### Crystals of space group P3m1 that contain ruthenium: screening by density of states near the Fermi level

This entry searches 11 crystals of space group P3m1 that contain ruthenium for a density of states near the Fermi level of 1.333 states/eV per atom within 0.030 states/eV per atom. Each candidate is calculated in turn with PBEsol in GPAW. Earlier calculations provide the mean nearest-neighbour distance for all candidates, as shown here.

| candidate | mean nearest-neighbour distance (Å) |
|---|---|
| NiRu2Mo2Si4 | 2.388 |
| AgIrRuMo | 2.665 |
| RuMoCN | 2.094 |
| PtRhRu2 | 2.646 |
| Rh3Ru7 | 2.617 |
| TiAgIrRu | 2.676 |
| Ru3Mo2 | 2.667 |
| RuWCN | 2.096 |
| NbRuN | 2.091 |
| NiIrRu2 | 2.565 |
| CoPtRuSi6 | 2.350 |

Within crystals of space group P3m1 that contain ruthenium, earlier data link a larger mean nearest-neighbour distance with a higher density of states near the Fermi level in most cases. This guides the choice, and the rule is not applied beyond crystals of space group P3m1 that contain ruthenium.

1. Starting with CoPtRuSi6, the calculated density of states near the Fermi level is 0.363 states/eV per atom.
2. Too low: the search moves to a larger mean nearest-neighbour distance, choosing TiAgIrRu (2.676 Å). The result is 1.313 states/eV per atom.

This matches the target of 1.333 states/eV per atom within the tolerance, so the crystal is the one looked for.